Finding the share of Be replaced by Ru at which TiBe (CsCl type) reaches a target density

To locate the share of Be replaced by Ru at which TiBe (CsCl type) attains a density of 8.047 g/cm³ within 0.200 g/cm³, we performed PET-OMAD-S calculations in UPET 0.3.1 at several settings. Within the present set of calculations, the setting can take only the values 0, 25, 50, 75 and 100 %, and values in between are not accessible.

At 75 %, the starting point of the search, the result is 7.549 g/cm³. Since the value is too low and a single point cannot indicate which way to proceed, a second run at 50 % follows. It gives 6.325 g/cm³.

The previous step led in the wrong direction. We therefore continue at 100 %, on the opposite side, where the result is 8.768 g/cm³. No available setting meets the tolerance. The target of 8.047 g/cm³ lies between the results for the neighbouring settings 75 % and 100 %, but neither comes close enough. The closer of the two is 75 %, with 7.549 g/cm³, and a straight line between the two results reaches the target at about 85 %.